**A beginner's guide to choosing among crystals with the rutile structure by lattice parameter a**

Using PET-OMAD-S in UPET 0.3.1, we calculate the lattice parameter a of one candidate at a time, looking among 11 crystals with the rutile structure for one that gives 4.47 Å within 0.10 Å. Before starting, it helps to list what we already know: the mean atomic mass of every candidate.

| candidate | mean atomic mass (u) |
|---|---|
| GeTe2 | 109.3 |
| CaBr2 | 66.6 |
| MgH2 | 8.8 |
| CaCl2 | 37.0 |
| SnBr2 | 92.8 |
| GeO2 | 34.9 |
| BeH2 | 3.7 |
| NbO2 | 41.6 |
| WO2 | 71.9 |
| RhSe2 | 87.0 |
| SiO2 | 20.0 |

When we look at earlier results for crystals with the rutile structure, a higher mean atomic mass tends to go with a larger lattice parameter a. That gives us a sensible way to choose.

1. To begin, we take RhSe2, which gives 5.57 Å.
2. Too high. The next candidate should have a lower mean atomic mass, so we take NbO2, at 41.6 u, and get 4.93 Å.
3. If the mean atomic mass and the result were linked by a straight line, the target would sit at about 9.0 u. We choose MgH2, whose mean atomic mass of 8.8 u is closest, and get 4.47 Å.

This is within the tolerance of the target, so this crystal is the one we were looking for.